### Finding a target minimum direct gap among crystals of four elements

Which of 14 crystals of four elements has a minimum direct gap of 0.992 eV, within 0.060 eV? The minimum direct gap is calculated with rev-vdW-DF2 in VASP 6.6.1, one candidate at a time.

The following table collects the volume per atom of the candidates from earlier calculations.

| candidate | structure | volume per atom (Å³) |
|---|---|---|
| Sr2Pb2SO3 | Fmm2 | 21.2 |
| GeSnBi4S8 | C2/m | 25.0 |
| ZnCdGe2O4 | Cm | 12.8 |
| AlGa2BN4 | P-42m | 9.7 |
| WMo2Se2S4 | P3m1 | 18.7 |
| BiSbTe2Se | R3m | 31.8 |
| Ga3InSe3S | P3m1 | 25.2 |
| AlB3SbN3 | Imm2 | 12.8 |
| In2GeBi2S7 | P-3m1 | 23.6 |
| InGe2BiS5 | P3m1 | 22.3 |
| ZrSn3Se4S4 | P-3m1 | 24.5 |
| Al3PSeS2 | Cm | 22.9 |
| Al3B3PN5 | P-6m2 | 13.4 |
| CdGe2SnO4 | Cm | 14.7 |

To choose among the candidates, we use what earlier results for crystals of four elements show: a larger volume per atom mostly comes with a smaller minimum direct gap.

The first calculation, for CdGe2SnO4, gives a minimum direct gap of 1.148 eV.

The value is too high. A larger volume per atom should help, so WMo2Se2S4 (18.7 Å³) is next. Its result is 0.954 eV.

With this result the search is complete, and this is the crystal that was looked for.